We ask at which pressure the density of ThRh2 (P6_3/mmc) reaches 13.05 g/cm³, within 0.02 g/cm³, and answer with r2SCAN+SOC calculations in the unnamed plane-wave code. Runs are available at 0, 1.5, 3, 4.5 and 6 GPa and at no other setting.

The search begins at 0 GPa, which gives 12.82 g/cm³. With the value too low, the study turns to the side that the physics favours, because pressure raises the density. It runs 3 GPa and obtains 13.06 g/cm³.

This falls inside the tolerance, and no further run is needed. From an interpolation between the runs, we estimate that 2.88 GPa gives exactly 13.05 g/cm³.